# Screening crystals that contain magnesium for a wanted formation energy

Question: which of 11 crystals that contain magnesium has a formation energy of −1.40 eV/atom, within 0.07 eV/atom? The formation energy is calculated for one candidate at a time, with MACE-MPA-0+D3(BJ) in MACE.

Listed here: mean nearest-neighbour distance for every candidate, taken from earlier calculations.

| candidate | structure | mean nearest-neighbour distance (Å) |
|---|---|---|
| BaNa2MgN2O8 | P-3 | 1.673 |
| Mg3ZnSi4P8 | P1 | 2.296 |
| MgZn2CdO4 | Amm2 | 2.000 |
| Mg3Cd3Se5S | P3m1 | 2.565 |
| CaMg7Si4 | P-43m | 2.726 |
| MgZrTiO5 | Amm2 | 1.969 |
| MgCdCl4 | C2/m | 2.538 |
| MgGa4CdO8 | F-43m | 2.013 |
| MgZn3Si2Sn2O12 | R3 | 1.887 |
| MgZnCd2Se4 | Pm | 2.540 |
| CaMgPBr | R3m | 2.715 |

Guide for the choice: in earlier results for crystals that contain magnesium, mean nearest-neighbour distance and formation energy mostly rise together.

1. Run 1 is MgZn2CdO4. Result: −1.73 eV/atom.
2. The result is below target. Next comes MgGa4CdO8, whose mean nearest-neighbour distance is larger at 2.013 Å, and it gives −2.10 eV/atom.
3. The result for MgGa4CdO8 moved away from the target, against the rule of thumb. So the mean nearest-neighbour distance is not all that counts. To bring the value up, MgCdCl4 is chosen (mean nearest-neighbour distance 2.538 Å, larger). Result: −1.69 eV/atom.
4. To bring the value up, CaMgPBr is chosen (mean nearest-neighbour distance 2.715 Å, larger). Result: −1.42 eV/atom.

Match found. The search ends with this crystal.